Matching a target band gap within a set of crystals of three elements

Using PBE in GPAW, we look for a crystal with a band gap of 2.0 eV, within 0.2 eV, among 15 crystals of three elements. The candidates are calculated one by one. Before these calculations, all structures were relaxed with LDA.

For every candidate, the mean atomic mass is known in advance. Here are the values:

```
candidate           mean atomic mass (u)
YTaC2 (R-3m)                        73.5
Zn3TeC (Pmmm)                       67.2
GaAlN2 (Pmc2_1)                     31.2
Si4Ge3C (Cm)                        42.8
In6As5P (P3m1)                      91.2
ScGaN2 (Cm)                         35.7
TiTaSi4 (Amm2)                      56.9
Sc3PO7 (R3m)                        25.3
CoPdTe4 (P2/m)                     112.6
Si7SnC8 (P3m1)                      25.7
MgZnO2 (R-3m)                       30.4
AlInTe3 (P6_3/mmc)                 104.9
KHF2 (I4/mcm)                       19.5
Ga2SbAs (P-4m2)                     84.0
GaAlSb2 (F-43m)                     85.1
```

Earlier results tell us something useful here: among crystals of three elements, the band gap is mostly smaller when the mean atomic mass is higher. The choice of candidates follows this trend. First we calculate Zn3TeC and obtain 0.0 eV. That is too low, so the next candidate should have a lower mean atomic mass: Si4Ge3C, with 42.8 u. It gives 0.0 eV. The result is below the target. We therefore pick a crystal with a lower mean atomic mass, KHF2 (19.5 u), and get 7.7 eV. A linear estimate gives a mean atomic mass of about 36.7 u for the target. The nearest remaining candidate is ScGaN2 (35.7 u), which gives 2.1 eV. This is within the tolerance, so this crystal is the one we were looking for.